# Finding the biaxial strain in the (001) plane that gives Ti3WSi4 (Pmm2) a target volume per atom

The volume per atom of Ti3WSi4 (Pmm2) should come to 14.603 Å³, within 0.007 Å³. Runs with PET-MAD-S 1.6 in UPET 0.3.1 search for the biaxial strain in the (001) plane that gives it. The only available settings are -1, -0.5, 0, +0.5 and +1 %.

At 0 %, the first run gives 14.632 Å³. Stretching a crystal usually gives it more volume. With the current value too high, the next setting is −1 %, which yields 14.573 Å³.

From the last two runs, a straight line points to about −0.49 %. Running at the nearest setting, −0.5 %, gives 14.602 Å³. That is close enough to the target of 14.603 Å³, and the search stops after three runs.